**Worked example: searching films with (001) faces for a given ionisation energy**

Using VASP and HSE06, the ionisation energy of 14 films with (001) faces is calculated candidate by candidate until one reaches 7.32 eV within 0.20 eV. All geometries come from an earlier relaxation with PBE.

For each candidate, the band gap from earlier calculations is listed here.

```
candidate,crystal structure,film,band gap (eV)
SnO2(001),rutile,8.1 Å,1.9
ScN(001),rock salt,13.6 Å,1.0
Ge5Se2O8(001),–,"9 Å, Se at the surface",2.3
Na2InCuP2(001),P-4m2,7.1 Å,0.8
ScAlO3(001),Pnma,9.9 Å,5.1
KNa2F3(001),–,"8 Å, Na at the surface",6.6
Sc3In2N5(001),–,"11 Å, In at the surface",1.2
Mg2ZnO3(001),Immm,4.5 Å,1.7
RbBH4(001),F-43m,10.4 Å,6.7
GeSnO4(001),P2/c,7.6 Å,2.3
SrCO3(001),Pnma,12.7 Å,4.9
Rb2KF3(001),–,"8 Å, Rb at the surface",6.1
Hg2As3I(001),C2/c,4.2 Å,2.0
CsCl(001),rock salt,7.1 Å,5.7
```

For films with (001) faces, a larger band gap mostly goes with a higher ionisation energy, as earlier results show. We use this to choose.

1. The first candidate is SrCO3(001), whose ionisation energy comes out as 5.78 eV.
2. To bring the value up, the next candidate has a larger band gap: RbBH4(001) (6.7 eV). It returns 7.50 eV.

Since this crystal meets the target, the search is complete after two runs.